The aim was to find which of 11 crystals that contain lead has a mean nearest-neighbour distance of 2.483 Å, within 0.040 Å. Candidates were calculated one after another using r2SCAN in VASP. For all candidates, the mean atomic mass is known in advance, as listed below.

| candidate | structure | mean atomic mass (u) |
|---|---|---|
| ScPb2SbO6 | P4/mmm | 67.7 |
| SnPb3Te2Se2 | C2/m | 144.2 |
| Na4PbO3 | Cc | 43.4 |
| SiGeSnPb2C3 | Pmm2 | 83.7 |
| Ge4PbTe2Se3 | R3m | 99.0 |
| BaSrPb2O6 | P4mm | 73.5 |
| Ba2Zr4SnPbO12 | Amm2 | 57.9 |
| SiSnPbC | Pmm2 | 91.5 |
| NbAlPb2O6 | Fm-3m | 63.0 |
| Pb4Te2SeS | P4/mmm | 149.4 |
| GePb3S4 | P4/mmm | 102.8 |

Earlier results for crystals that contain lead show that those with a higher mean atomic mass mostly have a larger mean nearest-neighbour distance. This trend guides the choice of candidates. We started with SiGeSnPb2C3, which gave 2.144 Å. With the result below the target, we turned to GePb3S4, whose mean atomic mass of 102.8 u is higher. It yielded 2.829 Å. A linear estimate from the last two results places the target near a mean atomic mass of 93.2 u. The closest remaining candidate is SiSnPbC (91.5 u), which gave 2.371 Å. Drawing a straight line through the last two results gives a mean atomic mass of about 94.3 u for the target. We chose Ge4PbTe2Se3, at 99.0 u, and obtained 2.768 Å. The search ended without a match. Given the results so far and the rule that guided the search, the wanted crystal should have a mean atomic mass between 91.5 u and 99.0 u. None of the untried candidates falls within this interval. The closest result was that of SiSnPbC, at 2.371 Å.